Determination of the biaxial strain in the (100) plane required for a target in-plane stress in TiTaRu2 (P4/mmm)

Calculations at the LDA level with SIESTA were used to find the biaxial strain in the (100) plane for which the in-plane stress of TiTaRu2 (P4/mmm) equals -9.1 GPa to within 1.0 GPa. Only the settings -3, -1.5, +1.5 and +3 % could be sampled in the calculations.

A first run at +3 % gave 11.9 GPa. The value obtained so far was too high. Since more stretching needs more tensile stress, the search moved to +1.5 %, which gave 5.8 GPa. A linear estimate based on the last two results places the target near -2.2 %. The closest available setting is -1.5 %, at which -4.7 GPa was obtained. A linear estimate from the previous two runs suggests -2.8 %. Accordingly, -3 % was chosen as the nearest available setting, yielding -8.5 GPa. The condition is fulfilled at -3 %, where -8.5 GPa was found. In total, four runs were required.